We look for the pressure that brings the lattice parameter a of ZrMn4Al8 (I4/mmm) to 8.5249 Å, within 0.0070 Å, calculating each setting with PBEsol in VASP 6.6.1. The settings available for the runs are 0, 2, 4, 6 and 8 GPa, and no others.

First setting: 0 GPa. Result: 8.6138 Å.

The current value is too high. From physics, pressure usually shortens the lattice parameters. That points us to 4 GPa, and the run gives 8.5433 Å.

The step helped but was too small. A run further along, at 6 GPa, gives 8.5107 Å.

Between the neighbouring settings 4 GPa and 6 GPa lies the target of 8.5249 Å, and neither result is within the tolerance. The nearest is 6 GPa, at 8.5107 Å. Linear interpolation between the two results places the target at roughly 5.1 GPa.